Target: mean nearest-neighbour distance of Al2PN (P3m1) at 2.030 Å ± 0.002 Å. Variable: share of Al replaced by Ga. Method PET-OMAD-S, program UPET. Runs are available only at 0, 25, 50, 75 and 100 %.

First run at 75 % gives 2.050 Å.

High by more than the tolerance. Second point at 25 %: 2.031 Å.

The result is close enough to 2.030 Å. Search ends.